## Finding the right thickness of a film with (0001) faces for a target mean nearest-neighbour distance in TiNiO3 (R-3)

For TiNiO3 (R-3), I searched for the thickness of a film with (0001) faces that sets its mean nearest-neighbour distance to 1.874 Å, within 0.004 Å, using PBE in VASP. The settings available to me were limited to 4.6, 9.2, 13.8 and 18.4 Å.

My first run, at 13.8 Å, gives 1.894 Å. Since the value is too high and one run cannot show the direction, I added a run at 18.4 Å. It gives 1.900 Å. That made things worse, so the next run is at 9.2 Å, on the opposite side. It gives 1.873 Å. That result lies within the tolerance, so three runs were all it took.